### A search of crystals that contain aluminium for a given minimum direct gap

Among 16 crystals that contain aluminium, one with a minimum direct gap of 3.3 eV, within 0.1 eV, is sought. Calculations use LDA in SIESTA, one candidate per run. The calculations used structures previously relaxed with PBE+D3(BJ).

Mean atomic mass is already known for each candidate:

| candidate | mean atomic mass (u) |
|---|---|
| Al2Ga2Se3S (P3m1) | 58 |
| Al2BiPO8 (P222) | 35 |
| InAlN2 (P-6m2) | 42 |
| AlGa2N3 (P-6m2) | 35 |
| AlB5P6 (P-6m2) | 22 |
| Al2GaB3N6 (Amm2) | 20 |
| AlB5As6 (P-6m2) | 44 |
| Al4C3 (R-3m) | 21 |
| GaAlN2 (P-6m2) | 31 |
| AlB7N8 (Pmm2) | 13 |
| ScAl2AsP2 (P-6m2) | 39 |
| AlGaB2N4 (P-6m2) | 22 |
| Al2AsPO8 (P222) | 24 |
| AlIn3N4 (Imm2) | 53 |
| ScAlTeSe2 (R3m) | 71 |
| Al2Ga5InSe8 (P3m1) | 72 |

Earlier results for crystals that contain aluminium show that those with a higher mean atomic mass mostly have a smaller minimum direct gap. This guides the choice of the next candidate.

First run: AlB5P6, giving 0.7 eV. To raise the value, Al2GaB3N6 (mean atomic mass 20 u, so lower) is tried: 3.3 eV. That meets the target within the tolerance. This crystal is the one sought, and the search ends here.